For K (bcc), the aim is a mean nearest-neighbour distance of 4.230 Å within 0.010 Å. The share of K replaced by Ba is varied, and each setting is calculated with PET-OMAD-S in UPET 0.3.1. The calculations are restricted to the following settings: 0, 25, 50, 75 and 100 %.

A first calculation at 0 % gives a value of 4.509 Å. The starting setting was at one end of the range, and the value it produced is too high. This leaves only settings on one side to try. We therefore continue with 50 %, which yields 4.406 Å.

The direction was right and the step too short. A run further on, at 100 %, gives 4.227 Å. This lies within the tolerance, which completes the search.

The complete set of runs, in order of execution, is given in the table that follows.

| share replaced (%) | mean nearest-neighbour distance (Å) |
|---|---|
| 0 | 4.509 |
| 50 | 4.406 |
| 100 | 4.227 |